We ask which of 16 films that contain selenium has an ionisation energy of 6.32 eV, within 0.06 eV, and calculate the ionisation energy one candidate at a time with r2SCAN in the unnamed code. Earlier calculations give the band gap of each candidate, as the table lists.

| candidate | crystal structure | film | band gap (eV) |
|---|---|---|---|
| Hg2SeS(11-20) | P3m1 | 10.6 Å | 0.8 |
| Mg2CdSeS2(100) | Cmc2_1 | 6.2 Å | 3.2 |
| ZnCd4Te4Se(100) | I-4m2 | 4.5 Å | 2.2 |
| Be4CdSe2S3(11-20) | R3m | 3.6 Å | 3.6 |
| NaCrSe2(11-20) | R-3m | 7.4 Å | 0.4 |
| Bi2SeO6(110) | Ccce | 10.7 Å | 3.2 |
| CdHgTeSe(11-20) | P3m1 | 9.1 Å | 1.3 |
| Zn3Hg2SeS4(11-20) | R3m | 7.9 Å | 1.7 |
| Cd2SeS(100) | P4/nmm | 4.0 Å | 1.2 |
| HfCu2Se3(110) | C2/m | 3.7 Å | 1.3 |
| Zn2SeS(11-20) | P3m1 | 7.8 Å | 2.9 |
| GeSnSeS(11-20) | R3m | 6.0 Å | 1.0 |
| MgZnSe2(11-20) | P3m1 | 8.3 Å | 3.0 |
| InCdAgSe3(010) | Cm | 6.4 Å | 1.5 |
| Zn4CdTe4Se(100) | Imm2 | 8.6 Å | 2.2 |
| Cd5SeS4(11-20) | R3m | 4.2 Å | 2.4 |

The choice follows a trend in earlier results for films that contain selenium: a larger band gap usually comes with a higher ionisation energy.

Our first calculation, on ZnCd4Te4Se(100), returns 5.59 eV.

Since the value lies below the target, we choose a larger band gap and calculate Be4CdSe2S3(11-20) (3.6 eV), which gives 6.61 eV.

The result exceeds the target. We therefore pick MgZnSe2(11-20), whose band gap is smaller at 3.0 eV, and obtain 6.30 eV.

The search therefore ends with this crystal after three runs.